**The band gap of ZrS2 (single layer) as a function of the biaxial strain in its plane**

The question is at which biaxial strain in its plane the band gap of ZrS2 (single layer) reaches 0.751 eV, within 0.020 eV. Calculations with LDA in CP2K provide the answer. Only the settings -1.5, -0.75, 0, +0.75 and +1.5 % can be examined, as the runs are restricted to these values.

The first calculation, at 0 %, gives 0.956 eV. This is too high, and a single run does not show in which direction to move, so a second calculation is made at -1.5 %. It gives 0.754 eV. This lies within the tolerance, and the search ended there.